The question is which of these 9 crystals that contain indium has a volume per atom of 19.139 Å³, within 0.400 Å³. The volume per atom is calculated with MACE-MPA-0 in MACE, one candidate at a time.

The table below gives the known mean atomic mass of each candidate.

| candidate | mean atomic mass (u) |
|---|---|
| AlGa2InS6 (R3) | 47 |
| Ga4InSbP4 (R3m) | 64 |
| Y2AlInN4 (P3m1) | 47 |
| Sc3InO6 (R3) | 35 |
| InAgBi2 (P-6m2) | 160 |
| NbIn2SbO8 (Cm) | 48 |
| ScInN2 (Pmn2_1) | 47 |
| InO (I4/mmm) | 65 |
| CuInS2 (Aem2) | 61 |

In earlier results for crystals that contain indium, the mean atomic mass and the volume per atom mostly rise together. A higher mean atomic mass therefore points to a larger volume per atom, and that guides the choice. The search begins with NbIn2SbO8, which gives 14.779 Å³. That is too low, so the next pick has a higher mean atomic mass: InO, with 65 u. It gives 19.031 Å³. The calculation for InO gives 19.031 Å³, which meets the target of 19.139 Å³ after two runs.